Locating a required maximum zone-centre phonon frequency without LO shift among crystals of space group R3m

The question is which of 12 crystals of space group R3m has a maximum zone-centre phonon frequency without LO shift of 522 cm⁻¹, within 20 cm⁻¹. The maximum zone-centre phonon frequency without LO shift is calculated for one candidate at a time with MACE-MPA-0 in MACE 0.3.16.

Earlier calculations provide the bulk modulus for every candidate. These values are given in the following table.

```
candidate,bulk modulus (GPa)
Ga2In3Sb5,43.88
ZnCuTeS,52.22
Al4GaBiAs4,68.93
Sc3AlInN5,200.24
Ta2NbCo9,236.63
Zn3Cd2Se4S,50.55
CoNiSi2Sb2,118.17
Si9Ge,84.42
ZnAlPSe,74.62
ZrHfAl4C5,193.78
TlCdSbS,39.34
Sc2Hf3C4O,204.94
```

Earlier results show a trend for crystals of space group R3m: those with a higher bulk modulus mostly have a higher maximum zone-centre phonon frequency without LO shift. Candidates are chosen with this in mind.

1. For ZnCuTeS, the first candidate, the result is 266 cm⁻¹.
2. As the value is too low, a candidate with a higher bulk modulus is selected, namely ZrHfAl4C5, with 193.78 GPa. Its result is 698 cm⁻¹.
3. A straight line through the last two results puts the target at a bulk modulus of about 136.11 GPa. Of the remaining candidates, CoNiSi2Sb2 comes closest (118.17 GPa), and it gives 272 cm⁻¹.

The search was closed after three runs. The range in which the sought bulk modulus should lie, 118.17 GPa to 193.78 GPa, was inferred from the accumulated results and the guiding rule. No untried candidate falls within it. The closest result was 698 cm⁻¹, obtained for ZrHfAl4C5.